Finding the share of Cl replaced by I at which LiCl (rock salt) reaches a chosen density

This part asks at which share of Cl replaced by I the density of LiCl (rock salt) comes to 3.34 g/cm³, with a tolerance of 0.10 g/cm³. To answer this, calculations were run with PBEsol in VASP 6.6.1. Calculations can only be carried out at the following settings: 0, 25, 50, 75 and 100 %.

The search starts at 100 %, where the result is 4.32 g/cm³. Since the first result was too high and it came from the setting at the very end of the range, the search had to move in the only direction left. This led to 75 %, which gave 3.88 g/cm³. A linear estimate from the last two runs gives about 44 %. The next run is therefore made at 50 %, the nearest available setting, and gives 3.40 g/cm³. This result is close enough to the target of 3.34 g/cm³, and the search stops after three runs.